Using r2SCAN in the unnamed plane-wave code, the formation energy of 11 crystals of four elements is calculated one candidate at a time until one lies within 0.0700 eV/atom of -0.6741 eV/atom.

For each candidate, the volume per atom from earlier calculations is given in the table.

```json
[
  {"candidate": "Ta3Nb4VN8 (Cm)", "volume per atom (Å³)": 10.6},
  {"candidate": "TaNb5Co4Cu2 (I4/mmm)", "volume per atom (Å³)": 14.2},
  {"candidate": "MgCd2WO6 (I4/m)", "volume per atom (Å³)": 11.5},
  {"candidate": "Zr2TiPdSi4 (Pm)", "volume per atom (Å³)": 16.2},
  {"candidate": "Hf3Ta3Al2C4 (P3m1)", "volume per atom (Å³)": 14.2},
  {"candidate": "Zn2GaAgTe4 (I-42m)", "volume per atom (Å³)": 29.6},
  {"candidate": "ScTaPb2O6 (Amm2)", "volume per atom (Å³)": 13.8},
  {"candidate": "Zn3Al2SnO8 (Cm)", "volume per atom (Å³)": 10.7},
  {"candidate": "SiGe2PbO8 (Pmmm)", "volume per atom (Å³)": 10.2},
  {"candidate": "MgPbSeS (P4/mmm)", "volume per atom (Å³)": 24.4},
  {"candidate": "Al2InCu3O6 (C2/m)", "volume per atom (Å³)": 11.1}
]
```

Earlier results for crystals of four elements show that those with a larger volume per atom mostly have a higher formation energy. This trend guides the choice of candidates.

The search begins with Ta3Nb4VN8. Its formation energy is -1.3169 eV/atom. The result falls short of the target. The next candidate therefore has a larger volume per atom: Zr2TiPdSi4 (16.2 Å³), which gives -0.6611 eV/atom. The crystal matches the target value -0.6741 eV/atom within the tolerance, which ends the search.